We have been determining, by calculation with PET-OMat-S in UPET 0.3.1, which biaxial strain in the (11-20) plane gives TaSi5C6 (P3m1) a volume per atom of 10.83 Å³ to within 0.02 Å³. Only the settings -2.4, -1.6, -0.8 and 0 % were available for runs, and no values between them have been computed.

Our starting point was 0 %, where the calculation gave 11.11 Å³.
The value obtained so far was too high, and since stretching a crystal usually gives it more volume, the search moved to −0.8 %, which gave 10.97 Å³.
A linear estimate from the latest two points places the target at roughly −1.60 %, and the run at the nearest setting, −1.6 %, returned 10.84 Å³.
This lies within the tolerance, so the search ended here after three runs.